## Biaxial strain in the (001) plane required for a given band gap of AlGaCu2S4 (I-4)

Calculations with LDA in GPAW determine which biaxial strain in the (001) plane brings the band gap of AlGaCu2S4 (I-4) to 1.030 eV, within 0.008 eV. The structures used here come from a prior relaxation with PBE. The settings at which a run can be performed are -3, -2, -1 and 0 %, and no intermediate values are available.

Run 1 is made at 0 %. Result: 0.933 eV.
Because the starting setting lies at the edge of the range and its result is too low, the remaining settings all lie on one side. Of these, -2 % is run next and yields 1.035 eV.
This meets the target of 1.030 eV within the tolerance, and the search is complete after two runs.